Searching among crystals that contain phosphorus for a crystal with a set maximum zone-centre phonon frequency without LO shift

Goal: one of 8 crystals that contain phosphorus with a maximum zone-centre phonon frequency without LO shift of 314.0 cm⁻¹, within 8.0 cm⁻¹. Candidates are calculated singly with PET-MAD-S 1.6 in UPET.

The volume per atom of each candidate is known from earlier calculations and is listed below.

| candidate | structure | volume per atom (Å³) |
|---|---|---|
| CdPdP4 | Pc | 18.3 |
| Al4SbAs2P | Pm | 23.8 |
| Ga5As2P2N | R3m | 19.3 |
| Al3Ga2As4P | I-4m2 | 22.4 |
| LiAlPI | P6_3mc | 26.4 |
| MgPbAsP | R3m | 27.9 |
| MgCuPCl | I-4m2 | 18.2 |
| BP | wurtzite | 11.7 |

The choice follows what earlier results show for crystals that contain phosphorus, namely that the maximum zone-centre phonon frequency without LO shift tends to fall as the volume per atom rises.

The search begins with Al4SbAs2P. Its maximum zone-centre phonon frequency without LO shift is 396.8 cm⁻¹. That is too high, so I take a crystal with a larger volume per atom next: LiAlPI, whose volume per atom is 26.4 Å³. It gives 594.8 cm⁻¹. With LiAlPI the result went the wrong way, which shows that the volume per atom is not the only factor. I carry on. To lower the result, the next candidate has a larger volume per atom: MgPbAsP at 27.9 Å³, yielding 315.6 cm⁻¹. This is the crystal I was looking for, so the search ends here.